# Crystals of space group R-3m with a given Young's modulus

The Young's modulus of 12 crystals of space group R-3m is calculated one by one with PBEsol in the unnamed plane-wave code until one comes to 243.7 GPa within 20.0 GPa.

Earlier calculations give the volume per atom of each candidate, listed below.

```
candidate   volume per atom (Å³)
RePbF6                      13.8
Rb4PdPt                     40.3
ScAuO2                      13.5
Sc2GaIn2N5                  11.3
Mg3ZnGe2O8                  10.2
NiAg                        13.6
TaVC2                        9.9
Ti3Mo2                      15.7
CsCrS2                      22.0
TaSiC2                       9.7
FeCoRuGe                    12.2
Sr3V2O8                     13.8
```

In earlier results for crystals of space group R-3m, those whose volume per atom is larger mostly have a lower Young's modulus. The selection follows this rule, restricted to crystals of space group R-3m.

1. The search begins with TaVC2, whose Young's modulus comes out at 561.2 GPa.
2. The next candidate, CsCrS2, has a larger volume per atom of 22.0 Å³ and gives 90.0 GPa.
3. Drawing a straight line through the last two results gives a volume per atom near 18.1 Å³. Ti3Mo2, with 15.7 Å³, is the closest left and gives 154.8 GPa.
4. Below target, so a smaller volume per atom is needed. Sc2GaIn2N5, at 11.3 Å³, gives 257.3 GPa.

This crystal is the one that was looked for. No further candidates are checked.